This section locates the share of Li replaced by Cs at which the calculated Young's modulus of LiBr (rock salt) equals 46 GPa, within 2 GPa. All runs use PBEsol in VASP. The accessible settings are restricted to 0, 25, 50, 75 and 100 %.

Starting from 100 %, the calculation gives 15 GPa.
The first run used a setting at one end of the available range and gave a value below the target, so only settings on one side remain. The next run, at 50 %, gives 18 GPa.
The step was too small, though correctly directed. The next run, at 25 %, gives 23 GPa.
The change was in the right direction but too small. Moving further, to 0 %, yields 47 GPa.
The result is close enough to the target of 46 GPa, so no further runs are needed.
By interpolation, the setting for exactly 46 GPa is about 1.0 %.